At which strain along [010] under uniaxial stress does the density of states near the Fermi level of MnFe2Pt (Pmm2) reach 0.970 states/eV per atom, within 0.007 states/eV per atom? Calculations with LDA in the unnamed code answer this. These calculations use structures that had already been relaxed with PBE. The available settings are -3, -1.5, 0, +1.5 and +3 %, and no other values can be run.

Starting at 0 %, we obtain 0.922 states/eV per atom. The first result falls short of the target. A second point is needed to see the direction, so we calculate at -3 % and get 1.030 states/eV per atom. A straight line through the last two runs reaches the target at about -1.3 %. The nearest available setting is -1.5 %, which gives 0.974 states/eV per atom. That result is close enough to 0.970 states/eV per atom, and the search stops after three runs.